For Si (diamond), the strain along [001] under uniaxial stress is varied until the calculated volume per atom equals 20.135 Å³ within 0.030 Å³. All runs use PET-OMat-S in UPET 0.3.1. Only the following settings can be evaluated: -3, -1.5, 0, +1.5 and +3 %.

A first calculation at 0 % yields 20.419 Å³.

At this stage the result is too high. It is known that stretching a crystal usually gives it more volume. The search therefore moves to -3 %, where the value is 20.142 Å³. The result is close enough to the target, and the search stops after two runs.